**Setting the uniaxial stress of ZrHf5N6 (P2/m) through the strain along [010] under uniaxial stress**

For ZrHf5N6 (P2/m), we look for the strain along [010] under uniaxial stress giving a uniaxial stress of -2.02 GPa, accepting results within 0.40 GPa. The calculations use PBEsol in VASP 6.6.1. Runs are possible at -1, -0.5, +0.5 and +1 % and at no other setting.

The search begins with a run at +0.5 %. The result is 1.83 GPa.

At this point the result is too high. It is known that more stretching needs more tensile stress, so the search moves to -0.5 %, obtaining -1.83 GPa.

That is within the tolerance of the target value, and no further runs are needed.